The task: find the biaxial strain in the (001) plane at which ZrTiN2 (P4/mmm) has a mean nearest-neighbour distance of 2.172 Å, within 0.002 Å. We calculate with PBEsol in VASP. We restrict the search to -2.4, -1.6, -0.8 and 0 %, since these are the only settings at which a run is possible.

We start with 0 % and obtain 2.200 Å.
The value so far is too high. Since stretching a crystal usually moves its atoms apart, we move to -1.6 %, which gives 2.171 Å.
This is within the tolerance, so the search stops here.